# Picking a crystal by formation energy from crystals of three elements

Target: a formation energy of -0.429 eV/atom (tolerance 0.070 eV/atom) among 12 crystals of three elements. I run PBE in SIESTA on one candidate after another. The mean atomic mass is already known for every candidate:

| candidate | structure | mean atomic mass (u) |
|---|---|---|
| W3MoO12 | Amm2 | 52.47 |
| Al3RhRu2 | P-3m1 | 64.33 |
| TaNbSe5 | Pmm2 | 95.53 |
| YAlO3 | R32 | 32.78 |
| ZnSiO3 | Ibam | 28.29 |
| AlAgSe2 | I-42d | 73.20 |
| Rb2MoO4 | spinel | 47.27 |
| K2SnCl6 | P4/mnc | 45.51 |
| YGa4N5 | R-3m | 43.78 |
| IrRuSi4 | P4/mmm | 67.61 |
| VIr6Re | P-6m2 | 173.81 |
| K2CuSb | Cmcm | 65.88 |

My choice follows earlier results for crystals of three elements, in which a higher mean atomic mass mostly came with a higher formation energy. I begin with W3MoO12 and get -2.116 eV/atom. The result is too low. Next is TaNbSe5, with a mean atomic mass of 95.53 u, which is higher. It gives -0.391 eV/atom. It matches -0.429 eV/atom within the tolerance, so this is the crystal I wanted.